# Search over share of Hf replaced by Zr for a chosen formation energy of Hf3Sn3N8 (R-3m)

Using PBEsol in ABINIT, I search for the share of Hf replaced by Zr that gives Hf3Sn3N8 (R-3m) a formation energy of -0.805 eV/atom, with a tolerance of 0.004 eV/atom. Only the following settings can be used for a run: 0, 33.3, 66.7 and 100 %.

The run at 66.7 % comes first and gives -0.779 eV/atom. Too high so far. I need a second point to see the direction, and the run at 0 % gives -0.834 eV/atom. The straight line through the last two results crosses the target at about 35 %. At the nearest setting, 33.3 %, I get -0.806 eV/atom. With that, the target is met and no further runs are needed.

The table below lists every run described above, in the order I made them.

```
share replaced (%)  formation energy (eV/atom)
66.7                                    -0.779
0                                       -0.834
33.3                                    -0.806
```